Lattice parameter b of InAlN2 (Pmn2_1) as a function of share of N replaced by O

Goal of this search: a lattice parameter b of 5.929 Å for InAlN2 (Pmn2_1), with a tolerance of 0.010 Å. The setting varied is share of N replaced by O. Calculations use PBEsol in Quantum ESPRESSO 7.5. The choice of settings is fixed. Calculations can be done at 0, 6.25, 12.5 and 25 %, and at no other values.

We start at 0 %. The result is 5.848 Å. At the end of the range, the first run gave a value that is too low. That leaves settings on one side only. Next is 6.25 %, which gives 5.884 Å. Draw a straight line through the last two results. It hits the target at about 14.1 %. We run the nearest setting, 12.5 %, and get 5.927 Å. This is within the tolerance. The search ends.